Which share of In replaced by Au brings the formation energy of In5Ni6Cu (Pmm2) to -0.1204 eV/atom? We accept results within 0.0200 eV/atom. Each run is done with UPET at the PET-OMat-S level. Runs can be done at 0, 40, 60, 80 and 100 % and nowhere else. Any answer has to come from one of these settings.

The first run, at 100 %, gives 0.2009 eV/atom.
Run one sat at the edge of the available settings. The value it gave was too high. So the search can only move one way from here. Next up is 80 %, which gives 0.1027 eV/atom.
From a linear estimate, the target lies at about 35 %. We pick 40 %, the nearest available setting, and get -0.0039 eV/atom.
The direction was right, but the step was too small. The next run is at 0 %, and it gives -0.1254 eV/atom.
That is close enough to -0.1204 eV/atom. We stop after four runs.
Interpolated between the runs, the setting for exactly -0.1204 eV/atom is about 1.6 %.